For SiGeN2O (Cc), the pressure is sought at which the lattice parameter a equals 9.043 Å within 0.010 Å. All runs use PBE in GPAW. Runs exist for 0, 2, 4 and 6 GPa only.

Starting at 0 GPa yields 9.238 Å.

It is known that pressure usually shortens the lattice parameters. With the current value too high, the next run uses 4 GPa and yields 9.110 Å.

On a straight line through the previous two results the target falls at about 6.1 GPa. Running at 6 GPa, the nearest setting, gives 9.044 Å.

Here the result is close enough to 9.043 Å to fall within the tolerance, which ends the search.